At which strain along [001] under uniaxial stress does the volume per atom of GaInAsP (Pmm2) reach 23.927 Å³, within 0.010 Å³? Calculations with PET-OMat-S+D3(BJ) in UPET answer this question. Only the following settings are available for the runs: -3.6, -2.4, -1.2 and 0 %.

The first run, at 0 %, gives 24.183 Å³. Because stretching a crystal usually gives it more volume, a value that is too high calls for a move toward -2.4 %. The run there gives 24.014 Å³.

According to a straight line through the last two runs, about -3.6 % should meet the target. The run at -3.6 %, the closest setting, gives 23.924 Å³. With this, the search is complete after three runs.

The table below gives every run in the order of execution.

```json
[
  {"strain (%)": 0, "volume per atom (Å³)": 24.183},
  {"strain (%)": -2.4, "volume per atom (Å³)": 24.014},
  {"strain (%)": -3.6, "volume per atom (Å³)": 23.924}
]
```